I searched 16 films that contain hydrogen for an ionisation energy of 3.9 eV, with a tolerance of 0.2 eV, calculating one candidate at a time with HSE06@PBE in GPAW. Before these calculations, the geometries had already been relaxed with PBEsol. The table below lists the band gap of every candidate, as known from earlier calculations.

| candidate | crystal structure | film | band gap (eV) |
|---|---|---|---|
| AlHO2(010) | Pnma | 4.3 Å | 5.75 |
| Rb4HCl3(110) | P4/mmm | 12.9 Å | 3.87 |
| Li2HCl(10-10) | R-3m | 4.8 Å | 4.50 |
| Cs2HF(11-20) | R-3m | 8.6 Å | 3.12 |
| Na2HF(110) | P4/mmm | 7.0 Å | 4.60 |
| LaAlH6(11-20) | R-3m | 16.1 Å | 3.20 |
| Si3H(0001) | – | 10 Å, H-capped, H at the surface | 1.49 |
| KNa2H3S3(100) | – | 11 Å, K at the surface | 3.90 |
| BaSrH2Cl2(100) | – | 9 Å, Sr at the surface | 5.13 |
| Si4H(111) | – | 13 Å, H-capped, H at the surface | 1.60 |
| Sr2MgH5I(10-10) | – | 9 Å, I at the surface | 3.02 |
| BaTlSiH(11-20) | P3m1 | 6.8 Å | 0.58 |
| NaHO(010) | P2_1/m | 6.7 Å | 4.27 |
| Zr3Si3H2N6F4(010) | – | 7 Å, H at the surface | 3.96 |
| Mg3H2Cl4(100) | I4/mmm | 3.6 Å | 5.44 |
| Sr2MgH6(10-10) | – | 9 Å, H at the surface | 2.42 |

In earlier results for films that contain hydrogen, the ones with a larger band gap mostly had a higher ionisation energy, which is what I used here. First I calculated Mg3H2Cl4(100) and got 8.4 eV. Since the value is too high, the next choice is Si3H(0001), whose band gap is smaller at 1.49 eV. The result is 4.9 eV. With the value too high, the next candidate is BaTlSiH(11-20), with a smaller band gap (0.58 eV). It yields 4.0 eV. This is the one, and the search ends here.